This search looks for the biaxial strain in the (001) plane that gives TaWO4 (Cmmm) a volume per atom of 11.552 Å³, within 0.020 Å³. All runs use PBE in VASP. The available settings are -1, 0, +1 and +2 %. No others can be run.

At +2 %, the first calculation gives 11.987 Å³.

Current value: too high. Since stretching a crystal usually gives it more volume, the search moves toward 0 %. The run at 0 % gives 11.672 Å³.

The last two points on a straight line give about -0.8 % for the target. The run goes to -1 %, the nearest option, and gives 11.539 Å³.

The value is within the tolerance. The target was 11.552 Å³. Runs made: three runs.